Among 11 sheets that contain indium, one is sought whose energy above the bulk lies within 0.01 J/m² of 0.33 J/m². The energy above the bulk is obtained candidate by candidate from SevenNet-0+D3(BJ) calculations in SevenNet. The following table gives, for each candidate, the layer spacing as found in earlier calculations.

```json
[
  {"candidate": "GaInSeS", "form": "3 layers", "layer spacing (Å)": 8.08},
  {"candidate": "In2Cd2O5", "form": "2 layers", "layer spacing (Å)": 12.46},
  {"candidate": "GaInTe2", "form": "3 layers", "layer spacing (Å)": 8.52},
  {"candidate": "GaIn3TeSe3", "form": "2 layers", "layer spacing (Å)": 8.43},
  {"candidate": "Ga2In2SeS3", "form": "2 layers", "layer spacing (Å)": 8.08},
  {"candidate": "Ga3InSe4", "form": "2 layers", "layer spacing (Å)": 8.21},
  {"candidate": "InTe", "form": "2 layers", "layer spacing (Å)": 8.70},
  {"candidate": "NbInP2Br2", "form": "2 layers", "layer spacing (Å)": 6.09},
  {"candidate": "InBiTe3", "form": "2 layers", "layer spacing (Å)": 9.93},
  {"candidate": "GaInTeSe", "form": "2 layers", "layer spacing (Å)": 8.10},
  {"candidate": "InSb3Te5Se", "form": "2 layers", "layer spacing (Å)": 9.86}
]
```

For sheets that contain indium, earlier calculations indicate that the energy above the bulk is mostly higher where the layer spacing is larger. The selection of candidates follows this trend.

For Ga3InSe4, the first candidate, the energy above the bulk comes out at 0.30 J/m².

With the result below the target, GaInTe2 follows, having a layer spacing of 8.52 Å, which is larger. Its result is 0.32 J/m².

The result falls within the tolerance of the target, so this is the crystal being sought.